The question here is which of 15 crystals of three elements has a longitudinal speed of sound of 3.7 km/s, within 0.2 km/s. The longitudinal speed of sound is calculated for one candidate at a time with PET-OMAD-S in UPET 0.3.1. The table below lists the mean nearest-neighbour distance of each candidate, as known from earlier calculations.

\begin{tabular}{lrr}
\hline
candidate & structure & mean nearest-neighbour distance (Å) \\
\hline
YInN2 & C2/m & 2.35 \\
Ga2HgTe4 & I-4 & 2.66 \\
TiSi5N8 & F-43m & 1.85 \\
TaNb3N4 & Pmm2 & 2.19 \\
InTlPt & half-Heusler & 2.80 \\
Si4Ge5Sn & Imm2 & 2.42 \\
Cu2TeS & P3m1 & 2.32 \\
ZnIn2Se4 & I-4 & 2.50 \\
ZnGeO3 & R-3 & 1.90 \\
PdPt3As8 & R-3 & 2.45 \\
Li2CuP & P6\_3/mmc & 2.42 \\
Sc5GaN6 & C2/m & 2.20 \\
Li4IBr3 & Pm-3m & 2.78 \\
SrCa3Pb12 & Im-3m & 3.42 \\
TaNbC2 & C2 & 2.21 \\
\hline
\end{tabular}

In earlier results for crystals of three elements, crystals whose mean nearest-neighbour distance is larger mostly have a longitudinal speed of sound that is lower, which serves as a guide for the selection. Starting the search, ZnGeO3 is calculated first and gives 6.4 km/s. With the last result too high, YInN2 is chosen next for its larger mean nearest-neighbour distance of 2.35 Å. Its calculation gives 6.4 km/s. Since the result lies above the target, a crystal with a larger mean nearest-neighbour distance is taken next: Li4IBr3, at 2.78 Å, which gives 3.7 km/s. This crystal is therefore the one the search was looking for, and the search ends after three runs.